The aim is to find the biaxial strain in the (0001) plane at which the band gap of TiMnO3 (R-3) reaches 0.828 eV, to within 0.010 eV. The band gap is calculated with PBEsol in VASP. Calculations are available only at the following settings: -4.5, -3, -1.5 and 0 %.

The search begins at 0 %, which gives 1.133 eV. The first run was made at a setting at one end of the range, and its value was too high, so only settings on one side remain. The next run therefore uses −3 %, which gives 0.951 eV. A straight line through the last two runs reaches the target at about −5.0 %. The nearest available setting is −4.5 %, which gives 0.834 eV. As this falls within the tolerance, the search is complete.